Our target is a density of 5.169 g/cm³ for YAl2N3 (Cmc2_1), within 0.070 g/cm³. We vary the share of Al replaced by Ga and calculate each setting with PET-OMat-S in UPET. At present the workflow accepts just the settings 0, 25, 50, 75 and 100 %.

We begin with a run at 100 %, which gives 5.527 g/cm³.

At the outermost setting the first run gives a value that is too high. The remaining candidates all lie on one side, and the next run, with 75 %, gives 5.181 g/cm³.

The value is close enough to 5.169 g/cm³, so no further runs follow.